At what pressure does the density of Cr2MoCN2 (Amm2) come to 7.60 g/cm³ (within 0.01 g/cm³)? To find out, we ran MACE-MPA-0 calculations in MACE. Runs can only be done at the following settings: 0, 2, 4 and 6 GPa.

The first run, at 0 GPa, gives 7.55 g/cm³.

Running 2 GPa next gives 7.60 g/cm³. The choice of side comes from the fact that pressure raises the density, and the value before it was too low. That lands within the tolerance, so we are done after two runs.